The question addressed is which biaxial strain in the (001) plane brings the band gap of KHf2BiO6 (Amm2) to 3.47 eV, within 0.01 eV. Answers are obtained from PBE calculations carried out in VASP. Within this study, a crystal can be evaluated at 0, +0.8, +1.6 and +2.4 % only.

The first run, at +1.6 %, gives 3.35 eV. The value is too low. Since one run alone does not indicate the direction, a further calculation is performed at +2.4 %. It yields 3.28 eV.

A linear estimate from the last two runs places the target near +0.23 %. The closest setting available is 0 %, which yields 3.47 eV. With this result inside the tolerance, the search is complete after three runs.